This section identifies which of 9 crystals of space group I-4 reaches a mean nearest-neighbour distance of 1.660 Å to within 0.020 Å. Each candidate is calculated in turn with MACE-MPA-0 in MACE.

The mean atomic mass, known beforehand for all candidates, is given in the table below.

```
candidate	mean atomic mass (u)
TiSiO4	23
Lu4GeSnTe2	143
BeAg2SnSe4	82
YScNb2O8	37
LuV2BiO8	51
HfWS4	82
ZrHf2TiO8	52
ScHf2TaO8	59
ZrHfGeSnO8	49
```

Among crystals of space group I-4, a higher mean atomic mass mostly goes with a larger mean nearest-neighbour distance, according to earlier results. The search uses this trend.

1. The first candidate is ScHf2TaO8, with a calculated mean nearest-neighbour distance of 2.013 Å.
2. Since the result exceeds the target, the next candidate has a lower mean atomic mass. This is YScNb2O8 (37 u), which gives 1.968 Å.
3. The value is too high. We therefore turn to TiSiO4, whose mean atomic mass is lower at 23 u, and obtain 1.664 Å.

This crystal meets the target, and no further candidates are examined.